Searching crystals of space group I-4 for a chosen formation energy

Which of 11 crystals of space group I-4 has a formation energy of 0.2006 eV/atom, within 0.0500 eV/atom? We calculate the formation energy with r2SCAN in VASP, one candidate at a time. The table below collects the volume per atom of the candidates, taken from earlier calculations.

| candidate | volume per atom (Å³) |
|---|---|
| Ge5SnPb4 | 31.2 |
| Cd2SiGeP4 | 21.8 |
| Al2HgTe4 | 33.0 |
| ZnCdSn2As4 | 26.8 |
| ZrGe5Pb4 | 31.4 |
| MgZn4S5 | 20.2 |
| ZnAu2SnS4 | 22.5 |
| Zn2InPN4 | 11.6 |
| SiSnPb2P4 | 25.0 |
| CuAgHgSiS4 | 20.7 |
| TiSiO4 | 20.5 |

In earlier results for crystals of space group I-4, the volume per atom and the formation energy mostly rise together, so a larger volume per atom points to a higher formation energy. This guides the choice.

First, we calculate Zn2InPN4. The result is -0.4618 eV/atom. The value lies below the target. We therefore choose a crystal with a larger volume per atom, namely MgZn4S5 (20.2 Å³), which gives -1.1111 eV/atom. Against the rule of thumb, MgZn4S5 took us further from the target. The volume per atom is clearly not the only factor, so the search continues. Since the result is below the target, we look for a larger volume per atom. ZnCdSn2As4, at 26.8 Å³, gives -0.2322 eV/atom. Drawing a straight line through the previous two points, the target should be near a volume per atom of 30.1 Å³. The nearest remaining candidate is Ge5SnPb4, at 31.2 Å³, which gives 0.1891 eV/atom. With a result this close to 0.2006 eV/atom, this crystal is the answer, found after four runs.